## Tuning the mean nearest-neighbour distance of VSe2 (CdI2 type) by pressure

The question is which pressure brings the mean nearest-neighbour distance of VSe2 (CdI2 type) to 2.5086 Å, within 0.0005 Å. It is answered by rVV10 calculations carried out with the unnamed plane-wave code. Runs are available at 0, 0.5, 1 and 1.5 GPa and at no intermediate or further settings.

A first run at 0 GPa results in 2.5195 Å.

It is known that pressure usually brings the atoms closer together. With the current value too high, this points to 0.5 GPa as the next setting. The run gave 2.5158 Å.

The straight line through the two most recent results crosses the target at about 1.47 GPa. At 1.5 GPa, the nearest setting available, the result is 2.5089 Å.

This is within the tolerance, so the search ends after three runs.